The task: find one of 10 point defects in crystals that contain nitrogen whose substitution energy is 3.67 eV, within 0.20 eV. We calculate candidates one by one with PET-OMat-S+D3(BJ) in UPET. Earlier calculations give the change in volume per atom of each candidate. The table lists them.

```
candidate   crystal structure                                                                defect  change in volume (%)
MgGa2GeN4                 I-4                                            Sc-doped, cell of 40 atoms                   1.2
Si2Ge3SnN8                R3m                                            Sb-doped, cell of 28 atoms                   3.8
Ti2BrN2Cl                 R3m                                             S-doped, cell of 24 atoms                  -0.8
MgSiN2                 Pna2_1                                            Cu-doped, cell of 32 atoms                  -0.3
InAlN2                   P3m1                                            Ga-doped, cell of 36 atoms                   0.5
Ge2SiN4                    P1                                            In-doped, cell of 28 atoms                   3.0
Si2N2O                 Cmc2_1                                             B-doped, cell of 30 atoms                  -3.0
YAl2N3                  P-3m1                                            Pb-doped, cell of 24 atoms                   5.5
V2SiS2N2                P-6m2  Se-doped, −2.4% biaxial strain in the (0001) plane, cell of 28 atoms                   2.6
AgBC4N4                 P-43m                                             P-doped, cell of 40 atoms                  -0.9
```

The choice follows a trend from earlier results for point defects in crystals that contain nitrogen: a larger change in volume per atom mostly comes with a higher substitution energy.

First we calculate Pb-doped YAl2N3. We get 6.00 eV. This is too high. So we pick a crystal with a smaller change in volume per atom: In-doped Ge2SiN4, with 3.0 %. It gives 2.61 eV. The last two results give a linear estimate: a change in volume per atom of about 3.8 %. We take Sb-doped Si2Ge3SnN8, at 3.8 %, as the nearest remaining candidate. It gives 3.75 eV. This crystal fits the target of 3.67 eV. We end the search here.